## A search of crystals that contain selenium for a given minimum direct gap

Goal: a minimum direct gap of 1.181 eV, within 0.070 eV, among 14 crystals that contain selenium. Candidates are run singly with HSE06@PBE in GPAW. Structural relaxation was done separately, with r2SCAN+D3(BJ), before these runs.

The candidates, with their known mean atomic mass:

```
candidate    structure  mean atomic mass (u)
GaIn5Se6            Cm                    93
GaIn2Se3            P1                    89
Ga8Te3Se5         P3m1                    83
Al2TeSe         P6_3mc                    65
ZrSeS             P3m1                    67
Bi5SbTe7Se2       P3m1                   148
MoSeS             C2/m                    69
Ga2In2Se3S          Cm                    80
Sb4Te5Se            Cm                   120
In2TeSe         P6_3mc                   109
Al6Te2Se3S          Cm                    57
In2SeS           P-3m1                    85
Mo2SeS3             Pm                    61
W2Te2SeS          P3m1                   122
```

For crystals that contain selenium, earlier results link a higher mean atomic mass to a smaller minimum direct gap in most cases. This trend guides which candidate comes next.

The search starts with GaIn5Se6: minimum direct gap is 1.047 eV. GaIn2Se3 follows, chosen for its lower mean atomic mass of 89 u. Result: 1.210 eV. This is close enough to 1.181 eV. The crystal sought has been found after two runs.